**Finding the share of In replaced by Y that gives AlGa3In4N8 (Pm) the wanted volume per atom**

The question for this entry: at which share of In replaced by Y does the volume per atom of AlGa3In4N8 (Pm) reach 14.12 Å³, within 0.06 Å³? We answer it with PBE calculations in VASP 6.6.1. The setup allows runs at 0, 25, 50, 75 and 100 % and at nothing in between.

The first run, at 100 %, gives 15.14 Å³. The first run sat at one end of the available range and came out too high, so only settings on one side remain. The next run uses 50 % and gives 14.28 Å³. The value moved toward the target but did not reach it, so we push on to 25 %. The result is 13.98 Å³. Between the neighbouring settings 25 % and 50 % the result passes through 14.12 Å³, but neither run lands within the tolerance. The nearest is 25 % with 13.98 Å³. A straight line between the two results puts the crossing at about 37 %. No setting is found.